# Finding the wanted minimum direct gap among crystals that contain cadmium

Using PBE+D3(BJ) in Quantum ESPRESSO, we calculate the minimum direct gap of 12 crystals that contain cadmium one at a time until one lies within 0.10 eV of 3.53 eV.

Previous calculations provide the formation energy of each candidate. The table lists them.

| candidate | formation energy (eV/atom) |
|---|---|
| ZnCd2Cl6 (P-3m1) | -1.18 |
| AlInCdS4 (R3m) | -0.79 |
| Cd2TeSe (R3m) | -0.42 |
| Cd2HgCl6 (C2/m) | -1.02 |
| CdI2 (P3m1) | -0.88 |
| CdCl2 (fluorite) | -1.02 |
| MgCdTe2 (P-4m2) | -0.57 |
| Cd2PbI6 (R3m) | -0.88 |
| ZnCd2Br6 (P-3m1) | -1.04 |
| ZnCd2I6 (P-3m1) | -0.82 |
| CdCl2 (P-3m1) | -1.20 |
| CdH2O2 (P3m1) | -0.88 |

Earlier results for crystals that contain cadmium suggest a rule. Those with a higher formation energy mostly show a smaller minimum direct gap, and this steers the choice.

1. For Cd2PbI6, the first candidate, the calculation gives 2.20 eV.
2. Since the value is below the target, the next choice is ZnCd2Cl6, whose formation energy is lower at -1.18 eV/atom. The result is 3.60 eV.

This is the crystal the search was looking for.